**Candidates among crystals with the antifluorite structure for a required elastic constant C11**

An elastic constant C11 of 110 GPa, to within 4 GPa, is sought among 11 crystals with the antifluorite structure. One candidate at a time is calculated with PBEsol in GPAW 26.7.0. Values of the mean nearest-neighbour distance are available for all candidates from earlier calculations. They are set out in the following table.

| candidate | mean nearest-neighbour distance (Å) |
|---|---|
| Ca2Sn | 3.24 |
| Mg2Pb | 2.95 |
| Al2Pt | 2.56 |
| Zn2Si | 2.52 |
| Al2Au | 2.60 |
| Zn2Sn | 2.73 |
| K2Se | 3.29 |
| Cd2Pt | 2.74 |
| Hg2Sn | 2.98 |
| Mg2Ge | 2.76 |
| Mg2Pt | 2.69 |

The choice is guided by earlier results for crystals with the antifluorite structure, in which the elastic constant C11 is mostly lower where the mean nearest-neighbour distance is larger.

The search is begun with Zn2Sn, for which 57 GPa is obtained. As the value lies below the target, Zn2Si is selected, having a smaller mean nearest-neighbour distance of 2.52 Å. It gives 108 GPa. The search is ended here, since this crystal is the one sought. It was found after two runs.